For Ga3InTe2Se2 (P3m1), the biaxial strain in the (0001) plane is sought that gives a maximum zone-centre phonon frequency without LO shift of 270.2 cm⁻¹, with a tolerance of 0.8 cm⁻¹. All runs use SevenNet-0+D3(BJ) in SevenNet. No setting other than -2.4, -1.6, -0.8 and 0 % can be used in the runs.

Starting at −0.8 %, the calculation yields 264.5 cm⁻¹.

With the result below the target and only one point available, a probe at −1.6 % follows and yields 269.9 cm⁻¹.

The value is within the tolerance, which ends the search after two runs.